### Tuning the mean nearest-neighbour distance of AgAu2Pt3 (C2) by biaxial strain in the (001) plane

Target: a mean nearest-neighbour distance of 2.7794 Å for AgAu2Pt3 (C2), within 0.0007 Å. I vary the biaxial strain in the (001) plane and calculate with r2SCAN, using the unnamed code. My choice is limited to -0.8, 0, +0.8 and +1.6 %.

I start at 0 %. It gives 2.7903 Å. Current result: too high. Because stretching a crystal usually moves its atoms apart, the next setting is -0.8 %. It gives 2.7789 Å. That is within the tolerance, so I stop here.